Which of 15 films with (110) faces has a work function of 4.486 eV, within 0.060 eV? Candidates are calculated one at a time with vdW-DF-C09 in SIESTA.

The mean nearest-neighbour distance of each candidate is known from earlier calculations. The values are listed below.

```
candidate        crystal structure                    film  mean nearest-neighbour distance (Å)
MoSi2(110)                  I4/mmm                  13.5 Å                                 2.56
TiTaAl2Ag4(110)                  –  8 Å, Ta at the surface                                 2.69
V(110)                         bcc                   8.4 Å                                 2.47
TiAlAg2(110)                     –  8 Å, Ti at the surface                                 2.74
TiNbAl2Ag4(110)                  –  8 Å, Nb at the surface                                 2.72
TiAl2Ag4W(110)                   –   8 Å, W at the surface                                 2.69
Li4Cd2AgAu(110)                  –  9 Å, Au at the surface                                 2.73
CoSi2(110)                       –  9 Å, Si at the surface                                 2.31
Ga4Ni3(110)                   C2/m                  10.9 Å                                 2.39
Li4Cd2CuAg(110)                  –  9 Å, Cu at the surface                                 2.64
LiBi(110)                   P4/mmm                  21.3 Å                                 3.12
InNi2Sn(110)               Heusler                   6.7 Å                                 2.65
Co5Mo4Si6(110)                   –  9 Å, Mo at the surface                                 2.31
V4Co5Si6(110)                    –   9 Å, V at the surface                                 2.30
Li2CdAg(110)                     –  9 Å, Ag at the surface                                 2.76
```

The choice of candidates is guided by earlier results for films with (110) faces. In these, the work function is mostly smaller when the mean nearest-neighbour distance is larger.

1. The first calculation, for Co5Mo4Si6(110), gives 4.781 eV.
2. Too high a result calls for a larger mean nearest-neighbour distance. The candidate V(110), at 2.47 Å, gives 4.490 eV.

This crystal meets the target within the tolerance. The search is complete.